# The volume per atom of crystals that contain antimony: finding a suitable crystal

Our task is to find, among 8 crystals that contain antimony, a crystal whose volume per atom equals 15.69 Å³ within 0.60 Å³. Calculations with LDA in the unnamed code are carried out for one candidate at a time.

The known values of the mean atomic mass for the candidates are given in the following table.

```
candidate     structure  mean atomic mass (u)
B4Sb3P            P-43m                  54.9
InCo4Sn2Sb       I4/mmm                  88.7
GaInSb2             R3m                 107.0
B4SbN3             Pmm2                  25.9
In4SbP3           P-43m                  84.2
CuAuSb           P4/nmm                 127.4
AlGa3B2Sb5As         Cm                  78.5
NbSbTe4            Cmmm                 120.8
```

Earlier results for crystals that contain antimony show that those with a higher mean atomic mass mostly have a larger volume per atom as well. This guides the choice of the next candidate.

For In4SbP3, the first candidate, the volume per atom is found to be 26.77 Å³.

As the result is too high, we proceed to B4SbN3, whose mean atomic mass of 25.9 u is lower. The calculation gives 12.87 Å³.

This is too low, so a crystal with a higher mean atomic mass is taken next: B4Sb3P, with a mean atomic mass of 54.9 u. It gives 15.69 Å³.

The result matches the target of 15.69 Å³ within the tolerance, so this is the crystal we were looking for.